Control of volume per atom in SiO2 (Fd-3m) by share of Si replaced by Sn

The task is to find the share of Si replaced by Sn at which SiO2 (Fd-3m) has a volume per atom of 25.4 Å³, to within 0.6 Å³. Calculations with rigid-ion Morse, run in LAMMPS, are used for this. Only the settings 0, 25, 50, 75 and 100 % can be computed.

A first calculation at 100 % gives 29.0 Å³. An extreme setting was used first, and the value it produced is above the target. Because no setting lies further out, the search proceeds inward to 50 %, which gives 22.5 Å³. A linear estimate gives about 72 %. The next run uses the nearest available setting, 75 %, and yields 25.6 Å³. This is within the tolerance, so the search ends.